Selecting from crystals of 5 elements by transverse speed of sound

One candidate at a time, calculations with PET-OMat-S in UPET 0.3.1 determine the transverse speed of sound until one of 14 crystals of 5 elements gives 3.71 km/s within 0.08 km/s. The following table gives the volume per atom of each candidate from earlier calculations.

```
candidate              volume per atom (Å³)
V3MnFe4Co4Si4 (P-43m)                11.182
CdCuAgSiSe4 (I-4)                    24.664
InTlCu2Se2S2 (P-4)                   24.088
AlGaIn2Sb3As (Cm)                    31.414
Mg3ZnCd4Te5Se3 (Pm)                  32.073
Mg4Hg2Te4SeS (C2)                    32.093
AlGaIn2As3P (Pmm2)                   25.713
Ti2NbVCr2N6 (P3m1)                    9.432
AlGaIn2Sb3As (Pmm2)                  31.519
CdAg2HgAs2S6 (P1)                    23.620
BaSrVSbO6 (F-43m)                    13.473
CuAgHgSiTe4 (I-4)                    30.543
LaYRe4Si2C2 (Amm2)                   16.136
CdGeSn4Se3S3 (P2/m)                  25.007
```

In earlier results for crystals of 5 elements, the transverse speed of sound is mostly lower when the volume per atom is larger. The candidates are chosen with this in mind.

1. CdAg2HgAs2S6 comes first and gives 1.61 km/s.
2. Since the value lies below the target, the search picks V3MnFe4Co4Si4, whose volume per atom of 11.182 Å³ is smaller. It gives 3.71 km/s.

After two runs, V3MnFe4Co4Si4 reaches the target with a value of 3.71 km/s.